Searching crystals of space group P6_3/m for a given density

The task is to find, among 10 crystals of space group P6_3/m, a crystal whose density is 8.547 g/cm³ within 0.100 g/cm³. I run PBEsol in VASP for one candidate after another.

The mean atomic mass of each candidate is already known and listed below.

<table>
<tr><th>candidate</th><th>mean atomic mass (u)</th></tr>
<tr><td>Ge3As4</td><td>73.94</td></tr>
<tr><td>Cr3TlTe3</td><td>106.17</td></tr>
<tr><td>LaH3O3</td><td>27.13</td></tr>
<tr><td>Ga3NO3</td><td>38.74</td></tr>
<tr><td>InMo3Te3</td><td>112.21</td></tr>
<tr><td>Ba3FeN3</td><td>72.84</td></tr>
<tr><td>BaGaBO3F2</td><td>37.98</td></tr>
<tr><td>TlNi3Te3</td><td>109.04</td></tr>
<tr><td>BBr3</td><td>62.63</td></tr>
<tr><td>Sn3N4</td><td>58.88</td></tr>
</table>

Among crystals of space group P6_3/m, earlier results show that a higher mean atomic mass mostly comes with a higher density. So I use the mean atomic mass to decide which candidate to try.

I begin the search with Sn3N4 and obtain 5.899 g/cm³. Too low. The next candidate should have a higher mean atomic mass, so I pick TlNi3Te3 (109.04 u), which gives 8.588 g/cm³. With this result I have found the crystal I was looking for.